Among 14 sheets that contain tellurium, the aim was to find one with a work function of 5.11 eV within 0.05 eV. The work function was calculated for one candidate at a time with PBEsol in SIESTA.

Earlier calculations had given the mean nearest-neighbour distance of every candidate. These values are collected in the following table.

```
candidate      mean nearest-neighbour distance (Å)
Hf2Sn2Te4Se3S                                2.704
TaBiTe2Se2                                   2.690
TaWTe4                                       2.756
NbWTe4                                       2.755
SnTeS                                        2.733
WTe2                                         2.735
NiTe                                         2.513
CoTe2                                        2.545
NiTe2                                        2.561
HfSnTe2SeS                                   2.694
SbTe2                                        3.005
HfTeS                                        2.643
CoTe                                         2.485
CrTe2                                        2.692
```

Earlier results for sheets that contain tellurium had shown a tendency for those with a larger mean nearest-neighbour distance to have a larger work function as well, and the search made use of this.

The search began with HfSnTe2SeS, which gave 5.58 eV. The next candidate, NiTe2, was chosen for its smaller mean nearest-neighbour distance of 2.561 Å, because the previous value was too high. It gave 4.45 eV. A linear estimate from the two most recent results put the target near a mean nearest-neighbour distance of 2.639 Å. The closest remaining candidate was HfTeS, with 2.643 Å, which yielded 4.97 eV. From the last two results, a straight line indicated a mean nearest-neighbour distance of about 2.665 Å. Of the crystals not yet calculated, TaBiTe2Se2 (2.690 Å) was closest and gave 5.12 eV. This value agreed with the target of 5.11 eV within the tolerance, and the crystal was taken as the one sought.